Using UPET 0.3.1 with PET-OMat-S+D3(BJ), we search for the strain along [1-100] under uniaxial stress at which the density of Bi2Te3 (R-3m) equals 7.882 g/cm³, allowing 0.004 g/cm³. Runs can be performed at -3.6, -2.4, -1.2 and 0 %, but not at any intermediate setting.

Our first run is at 0 % and gives 7.857 g/cm³.

Given that stretching a crystal usually lowers its density, we step from a result that is too low to -1.2 %. There we find 7.883 g/cm³.

This lies within the tolerance, which completes the search.